Searching crystals of space group R3m for a target volume per atom

The aim is a volume per atom of 7.70 Å³ (within 0.90 Å³) among 12 crystals of space group R3m. AM05 calculations in SIESTA treat one candidate at a time. Known values of mean atomic mass for all candidates are given in the following table.

```
candidate    mean atomic mass (u)
MgZn4Se2S3                  53.99
Ti3GeO8                     28.69
AlInO3                      37.96
SrHfO3                      62.82
GeSnC12                     23.96
MgCdS2                      50.21
CuAsSe2                     74.10
Cd3Hg2Se3S2                103.94
Ga2AsP                      61.34
Si5Ge2C3                    32.17
BiSb                       165.37
Cd4Te3Se                   113.93
```

Earlier results for crystals of space group R3m indicate that those with a higher mean atomic mass mostly have a larger volume per atom, which is used to guide the search. The calculation for SrHfO3 comes first and returns 13.83 Å³. Since the value is too high, Si5Ge2C3 is tried next, having a lower mean atomic mass of 32.17 u. It yields 15.45 Å³. This departure for Si5Ge2C3 shows that mean atomic mass does not fully determine the outcome. We continue with the remaining candidates. A lower mean atomic mass is needed, and GeSnC12 (23.96 u) is calculated next, returning 7.84 Å³. Since this agrees with the target of 7.70 Å³, the search ends with this crystal.